Strain along [010] under uniaxial stress needed for a given mean nearest-neighbour distance in MgZn2CdO4 (Cm)

For MgZn2CdO4 (Cm), the aim is to locate the strain along [010] under uniaxial stress at which the mean nearest-neighbour distance equals 2.014 Å within 0.001 Å. The runs below were done with PW91 in SIESTA. Calculations for this entry are available only at -3, -1.5, 0, +1.5 and +3 %.

A first calculation at 0 % returns 2.019 Å. The value so far is too high, and since stretching a crystal usually moves its atoms apart, the next setting to try is −1.5 %, which gives 2.017 Å.

Taking a straight line through the previous two runs, the target falls at about −3.7 %, and the closest setting that can be used, −3 %, produces 2.014 Å. The result lies within the allowed deviation from the target, so the search ends after three runs.